Among 8 crystals of space group P-62m, which one has a density of 6.57 g/cm³, within 0.30 g/cm³? We calculate the density one candidate at a time with LDA in VASP.

We already know the mean atomic mass of all the candidates:

```
candidate  mean atomic mass (u)
ZrRuAs                     89.1
CaMg2                      29.6
TaN                        97.5
MgCd5                      97.7
Li5Mg                       9.8
YAlCu                      59.8
Ni2P                       49.5
La2O3                      65.2
```

Among earlier results for crystals of space group P-62m, those with a higher mean atomic mass mostly have a higher density, so that is what guides the choice here.

1. The first candidate is CaMg2, with a density of 1.86 g/cm³.
2. We're below the target, so we pick La2O3, whose mean atomic mass of 65.2 u is higher. That gives 4.96 g/cm³.
3. Drawing a straight line through the last two points, the target should sit near a mean atomic mass of 83.7 u. The closest remaining candidate is ZrRuAs, at 89.1 u, which gives 9.35 g/cm³.

So here is where the search ends up. Going by the results so far and the rule we used to steer it, the crystal we want should have its mean atomic mass somewhere between 65.2 u and 89.1 u, but none of the untried candidates falls in that window. After three runs, the closest we got was the value of La2O3, at 4.96 g/cm³.